### Which of the crystals with the half-Heusler structure that contain antimony has the wanted elastic constant C11?

Here the question was which of 8 crystals with the half-Heusler structure that contain antimony reaches an elastic constant C11 of 51 GPa, to within 5 GPa. The candidates were done one after another with SevenNet-0 in SevenNet.

From earlier calculations, the mean nearest-neighbour distance of each candidate is already known:

| candidate | mean nearest-neighbour distance (Å) |
|---|---|
| VFeSb | 2.5212 |
| HfZnSb | 2.8822 |
| ScNiSb | 2.6521 |
| YNiSb | 2.7558 |
| TiNiSb | 2.5776 |
| TiFeSb | 2.5595 |
| LuNiSb | 2.7146 |
| HfCuSb | 2.8171 |

For crystals with the half-Heusler structure that contain antimony, earlier results suggest a trend: the mean nearest-neighbour distance and the elastic constant C11 tend to move in opposite directions, so those with a larger mean nearest-neighbour distance mostly have a lower elastic constant C11. This guides which one to pick.

Starting with ScNiSb, the calculated elastic constant C11 is 141 GPa. The result is above the target. I therefore moved to a crystal with a larger mean nearest-neighbour distance, namely HfZnSb (2.8822 Å), which gives 52 GPa. That is close enough to 51 GPa, so the search stops with this crystal.